### Selecting from crystals of four elements by minimum direct gap

Among 13 crystals of four elements, a crystal with a minimum direct gap of 0.576 eV, within 0.100 eV, is sought. Candidates are calculated one after another with HSE03, using VASP. Structural relaxation had been performed separately, with PBE, before the values reported here were computed.

The table below gives the known mean atomic mass of every candidate.

```
candidate	mean atomic mass (u)
Y3GaIn2N6 (P4mm)	54.2
LiTi2BiO6 (Pmm2)	40.8
LiTa2AgO6 (R3)	57.3
Rb2KScH6 (Fm-3m)	26.1
LiAgGeS3 (P2_1)	47.3
BaTiTe2H2 (Pmm2)	73.7
ScAlGa2N4 (Pm)	33.4
Ba2TiSnO6 (Pmm2)	53.7
YScAl2N4 (Pmm2)	30.5
Sc2GeTe2Se2 (Imm2)	82.2
AlInSbAs (R3m)	84.6
GeSn2Te2Se (P-3m1)	107.4
Al2GaBP4 (Pm)	32.3
```

The choice of the next candidate is guided by earlier results for crystals of four elements, in which a higher mean atomic mass is mostly accompanied by a smaller minimum direct gap.

The first crystal taken up is LiTa2AgO6, and its minimum direct gap is found to be 3.537 eV.

This is above the target, so a crystal with a higher mean atomic mass is taken next. The choice is GeSn2Te2Se, whose mean atomic mass is 107.4 u, and it gives 0.223 eV.

Because the result lies below the target, the choice falls on a crystal with a lower mean atomic mass, namely AlInSbAs (84.6 u). The calculated value is 0.486 eV.

This crystal is therefore the one sought, and the search ends here.